Target: a minimum direct gap of 1.423 eV for Ga3InSe2S2 (P3m1), within 0.020 eV. Variable: biaxial strain in the (0001) plane. Method: TPSS in VASP. All calculations start from structures relaxed earlier with PBE+D3(BJ). The available settings are restricted to -2.25, -1.5, -0.75 and 0 %.

The first run, at 0 %, gives 1.091 eV. Because the starting setting lies at the edge of the range and its result is too low, the remaining settings all lie on one side. Of these, -1.5 % is run next and yields 1.414 eV. This meets the target of 1.423 eV within the tolerance, and the search is complete after two runs.